Which biaxial strain in the (100) plane yields a minimum direct gap of 2.132 eV (within 0.005 eV) for AlAgS2 (I-42d)? We answer with PBEsol+D3 calculations in SIESTA 5.4.2. The set of possible settings consists of -2, -1, 0, +1 and +2 % and nothing in between.

The search begins at 0 %, which gives 2.090 eV. The result lies below the target. To find the direction, we run at +2 %, which yields 2.039 eV. The last two runs, joined by a straight line, reach the target near -1.6 %. The run at -2 %, the nearest setting, returns 2.133 eV. The search ends at -2 %, where the value of 2.133 eV meets the target, after three runs.